# Target lattice parameter a of GaInN2 (Pmn2_1): search over the share of N replaced by S

The share of N replaced by S is varied until the lattice parameter a of GaInN2 (Pmn2_1) lies within 0.0070 Å of 3.4252 Å. The lattice parameter a is obtained with CHGNet 0.3.0 in the chgnet package. Only the settings 0, 6.25, 12.5 and 25 % are available for calculation.

A first calculation at 25 % gives 3.5203 Å.

At the starting setting, which lies at one end of the range, the value came out too high. All remaining candidates lie on one side of this setting. Of these, 12.5 % was run next. Its result is 3.4709 Å.

A straight line through the last two runs reaches the target at about 0.9 %. The nearest available setting is 0 %, which gives 3.3726 Å.

The last two runs, joined by a straight line, point to about 6.7 %. The closest available setting, 6.25 %, gives 3.4219 Å.

The target is met within the tolerance. The search ends with this run.